Longitudinal speed of sound among crystals of space group Cm

Given 9 crystals of space group Cm, we look for one whose longitudinal speed of sound equals 4.4 km/s within 0.1 km/s, calculating candidates one by one with MACE-MPA-0 in MACE. The mean nearest-neighbour distance of each candidate is known from earlier calculations and is listed below.

| candidate | mean nearest-neighbour distance (Å) |
|---|---|
| Zr2HfMoN4 | 2.2468 |
| Co8Si7Ge | 2.2870 |
| Nb3V2N5 | 2.1462 |
| Sc2AlGa3N6 | 1.9698 |
| ScZn2Al3O8 | 1.9307 |
| ScGa5N6 | 1.9664 |
| Al2GaSb3As4P2 | 2.5076 |
| Na4SiGeO6 | 1.8951 |
| Zr2Hf4CN5 | 2.2561 |

The choice is guided by a trend seen in earlier results for crystals of space group Cm: a larger mean nearest-neighbour distance mostly comes with a lower longitudinal speed of sound. We begin with Sc2AlGa3N6 and obtain 7.3 km/s. This result is too high. A crystal with a larger mean nearest-neighbour distance is tried next. That is Al2GaSb3As4P2, with a mean nearest-neighbour distance of 2.5076 Å. It gives 4.1 km/s. The result is below target, so a smaller mean nearest-neighbour distance is called for. Co8Si7Ge has 2.2870 Å and comes out at 6.7 km/s. The search for a crystal with 4.4 km/s ends without a match. The rule and the results so far place the required mean nearest-neighbour distance between 2.2870 Å and 2.5076 Å. No untried candidate has mean nearest-neighbour distance in this range. The closest of the computed values was that of Al2GaSb3As4P2, namely 4.1 km/s.